**Search for a prescribed maximum zone-centre phonon frequency without LO shift among crystals of space group I-4m2**

This search identifies, among 17 crystals of space group I-4m2, a crystal whose maximum zone-centre phonon frequency without LO shift equals 600.1 cm⁻¹ within 20.0 cm⁻¹, calculating one candidate at a time (PET-OMAD-S, UPET).

Known values of mean atomic mass for all candidates are given below.

```
candidate   mean atomic mass (u)
Mg2CdS3                     42.9
Y2AlGa2N5                   41.4
GaIn2P3                     65.4
YSc2InN4                    43.7
TiWMo2Si8                   54.0
AlB2As3                     45.6
Si7Sn3                      55.3
Al7SbAs6                    54.3
TaNb2VC4                    58.2
Cd5Se4S                     91.0
TiTa2NbGe4                  99.1
WGeO4                       53.4
TiSiN                       30.0
ZrSi4Ge5                    56.7
AlIn4P5                     64.1
GeSb2S4                     63.5
In5BiSb4                   127.0
```

Earlier results show that crystals of space group I-4m2 with a higher mean atomic mass mostly have a lower maximum zone-centre phonon frequency without LO shift. The selection follows this trend.

The calculation begins with GaIn2P3 and yields 335.6 cm⁻¹.

This is too low, so a crystal with a lower mean atomic mass follows: TiSiN (30.0 u), giving 651.2 cm⁻¹.

From a straight line through the last two points, the target lies at a mean atomic mass near 35.7 u. We calculate Y2AlGa2N5 (41.4 u) and obtain 671.5 cm⁻¹.

The result of Y2AlGa2N5 moved away from the target, against the rule of thumb, so the mean atomic mass is not all that counts. The search continues. To lower the result, the next candidate has a higher mean atomic mass: WGeO4 at 53.4 u, yielding 597.7 cm⁻¹.

With this result, the crystal matching 600.1 cm⁻¹ is found.